Task: among 10 crystals of two elements, find one with a band gap of 3.6 eV ± 0.2 eV. Candidates are calculated one by one with DD-r2SCANH in VASP. The calculations used structures previously relaxed with r2SCAN+D3(BJ). The candidates are listed with their known mean atomic masses:

| candidate | mean atomic mass (u) |
|---|---|
| MoS2 (P6_3/mmc) | 53.4 |
| InS (R3m) | 73.4 |
| C5Br4 (P2_1/c) | 42.2 |
| C5F4 (P2_1/c) | 15.1 |
| SiO2 (CdI2 type) | 20.0 |
| MoSe2 (P6_3/mmc) | 84.6 |
| C5Cl4 (P2_1/c) | 22.4 |
| HgSe (P3_221) | 139.8 |
| SnO2 (CdI2 type) | 50.2 |
| GeO2 (CdI2 type) | 34.9 |

For crystals of two elements, a higher mean atomic mass has mostly been found together with a smaller band gap in earlier results. The next candidate was selected on this basis.

The search begins with C5F4, which gives 5.9 eV.

This is too high, so a crystal with a higher mean atomic mass is taken next: C5Br4, with 42.2 u. It gives 3.7 eV.

With this result the search ends, since this crystal is the one being looked for.